**The pressure needed for a given minimum direct gap of MgCdSeS (P3m1)**

For MgCdSeS (P3m1), the question is which pressure gives a minimum direct gap of 1.836 eV, with a tolerance of 0.010 eV. The runs use WC in Quantum ESPRESSO. Calculations are available only at 0, 1.5, 3 and 6 GPa.

At 1.5 GPa, the first calculation gives 1.644 eV. The result lies below the target. Since one run cannot show the direction, a second one is made at 0 GPa. It yields 1.566 eV.

The last two runs, joined by a straight line, point to about 5.2 GPa. The nearest setting on offer is 6 GPa. It gives 1.837 eV. Since the value is now within the tolerance, no further runs are needed. The search took three runs in all.